The task is to find a crystal with a band gap of 2.4 eV among 10 crystals that contain mercury. A result within 0.1 eV counts. We run SCAN in VASP 6.6.1, one candidate at a time. Before these calculations, each structure was relaxed with r2SCAN. Below is the known mean atomic mass of each candidate.

| candidate | structure | mean atomic mass (u) |
|---|---|---|
| Ga2HgS4 | I-4 | 67 |
| MgHgS2 | R3m | 72 |
| Al2HgS4 | I-4 | 55 |
| Cd5HgTe6 | Cm | 127 |
| CaHgBiF | P4/nmm | 117 |
| Cd2HgS3 | P3m1 | 87 |
| HgPbSe2 | P-4m2 | 141 |
| CdHg3Te3Se | Cm | 147 |
| In2HgS4 | I-4 | 80 |
| ZnHgSe2 | Cm | 106 |

For crystals that contain mercury, past results show a trend. When the mean atomic mass is higher, the band gap is mostly smaller. We let this guide the search.

The first candidate is Cd5HgTe6. Its band gap comes out at 0.6 eV. To bring the value up, the next candidate has a lower mean atomic mass: Al2HgS4 (55 u). The result is 2.4 eV. That is our crystal. In total we made two runs.